At which biaxial strain in the (110) plane does the maximum zone-centre phonon frequency without LO shift of SiC (zinc blende) reach 777.0 cm⁻¹, within 0.8 cm⁻¹? We answer this with calculations using PBE in Quantum ESPRESSO. Runs can be done at 0, +0.75, +1.5 and +2.25 %, and at no other setting.

Run 1 is at +1.5 % and gives 766.2 cm⁻¹. The result is too low, and one point does not give a direction. A second run at 0 % gives 777.4 cm⁻¹. This result is within the tolerance, and the search ends after two runs.